We search 11 crystals that contain copper for a maximum zone-centre phonon frequency without LO shift of 263.95 cm⁻¹ within 7.00 cm⁻¹, calculating each candidate separately with PET-OMat-S in UPET.

The following table lists the mean nearest-neighbour distance for each candidate, taken from earlier calculations.

\begin{tabular}{lr}
\hline
candidate & mean nearest-neighbour distance (Å) \\
\hline
CuIr (CsCl type) & 2.58 \\
CoCuAg2 (Pmm2) & 2.68 \\
Al2Co2Cu (R-3m) & 2.46 \\
NbCu3Te2S2 (Cmm2) & 2.37 \\
Co2NiCu2Ru3 (C222) & 2.55 \\
Cu3Pd3Sn2 (R3m) & 2.65 \\
Sc2V2CoCu (P4/mmm) & 2.68 \\
CuAgSn2 (P-3m1) & 2.72 \\
NbCu (WC type) & 2.78 \\
NiCuRu2 (Cm) & 2.53 \\
Al4CuRh (Cmmm) & 2.53 \\
\hline
\end{tabular}

Earlier results for crystals that contain copper show that those with a larger mean nearest-neighbour distance mostly have a lower maximum zone-centre phonon frequency without LO shift. This guides the choice among the candidates.

The search begins with CuAgSn2, which gives 181.56 cm⁻¹. That is too low, so the next candidate has a smaller mean nearest-neighbour distance: CuIr, at 2.58 Å. It gives 230.81 cm⁻¹. A linear estimate from the last two results places the target near a mean nearest-neighbour distance of 2.49 Å. The closest remaining candidate is Al2Co2Cu, at 2.46 Å, which yields 366.64 cm⁻¹. From a straight line through the last two points, the target lies at a mean nearest-neighbour distance near 2.55 Å. The nearest remaining crystal, Co2NiCu2Ru3 at 2.55 Å, returns 268.46 cm⁻¹. That matches the target of 263.95 cm⁻¹ within the tolerance, and the search ends after four runs.